Finding a crystal with a chosen mean nearest-neighbour distance among crystals of space group P3m1

Among 12 crystals of space group P3m1, I looked for one with a mean nearest-neighbour distance of 1.96 Å, within 0.02 Å. I calculated the mean nearest-neighbour distance with PET-OMat-S in UPET, one candidate at a time. Each candidate is listed below with its mean atomic mass, known in advance.

| candidate | mean atomic mass (u) |
|---|---|
| GeSn6C5 | 70 |
| Al6CoIr3 | 80 |
| Ni2AgAuPd2Sn2 | 109 |
| Ce2AsN | 92 |
| GaB3P2N2 | 24 |
| NbCrN2 | 43 |
| CoNiIr | 103 |
| GaInAs2 | 84 |
| Ga6As3P2N | 60 |
| LaLuO3 | 72 |
| Ge15Sn | 76 |
| Cd4Hg2SeS5 | 91 |

Among crystals of space group P3m1, the earlier calculations mostly pair a higher mean atomic mass with a larger mean nearest-neighbour distance. I applied this rule only to crystals of space group P3m1 when choosing the next candidate.

For the first candidate, GaB3P2N2, I obtained 1.81 Å. Too low. I picked NbCrN2 next, with a higher mean atomic mass of 43 u, and obtained 1.95 Å. This crystal is the one I was looking for, so the search ends here.